**Finding the pressure at which KYS2 (R-3m) reaches a given lattice parameter a**

For KYS2 (R-3m), the lattice parameter a depends on the pressure. Using PBEsol in Quantum ESPRESSO, we search for the pressure that gives 3.9918 Å, within 0.0060 Å. Consider only 0, 2, 4 and 6 GPa, since runs at any other setting are not possible here.

We begin at 6 GPa and obtain 3.8702 Å. The current result is too low. It is known that pressure usually shortens the lattice parameters. The search therefore moves to 2 GPa, which gives 3.9450 Å. A straight line through the last two runs reaches the target at about −0.5 GPa. The nearest available setting is 0 GPa, which gives 3.9910 Å. This meets the target: at 0 GPa the value is 3.9910 Å. The search took three runs.